The question here is the biaxial strain in the (001) plane at which the mean nearest-neighbour distance of Co2Ni2Si3Ge (Pm) comes to 2.2792 Å, within 0.0004 Å. It is answered by calculations with optB86b-vdW in VASP. Calculations can be done at -1.5, -1, -0.5 and 0 % and at no other setting.

A first calculation at 0 % yields 2.2825 Å.

It is known that stretching a crystal usually moves its atoms apart. With the current value too high, the search continues at -0.5 %, which yields 2.2795 Å. This is within the tolerance, and the search ends.